# The search for a given mean nearest-neighbour distance among crystals of space group R-3m

Among 13 crystals of space group R-3m, one with a mean nearest-neighbour distance of 2.549 Å within 0.030 Å is sought. Candidates are calculated one after the other with SevenNet-l3i5 using SevenNet.

The mean atomic mass of each candidate is already known and is listed in the following table.

\begin{tabular}{lr}
\hline
candidate & mean atomic mass (u) \\
\hline
ZnGeO2 & 43 \\
Fe3Pt & 91 \\
LuTeF & 107 \\
RbYS2 & 60 \\
NaInS2 & 50 \\
GaInN2 & 53 \\
TiSiO4 & 23 \\
Zr2CO & 53 \\
SnPbTe2 & 145 \\
ZrW3C4 & 86 \\
MnNiTe2 & 92 \\
Pb4SeS3 & 125 \\
ScTiC2 & 29 \\
\hline
\end{tabular}

Among crystals of space group R-3m, a higher mean atomic mass has generally been found to accompany a larger mean nearest-neighbour distance in earlier results. The selection of candidates is guided accordingly. The first candidate is MnNiTe2, with a mean nearest-neighbour distance of 2.673 Å. The result is above the target, which points to a crystal with a lower mean atomic mass. For ZrW3C4, with a mean atomic mass of 86 u, the value obtained is 2.207 Å. The result is below the target, which points to a crystal with a higher mean atomic mass. For Fe3Pt, with a mean atomic mass of 91 u, the value obtained is 2.539 Å. The deviation from the target lies within the tolerance. This crystal is accordingly the one sought, found after three runs.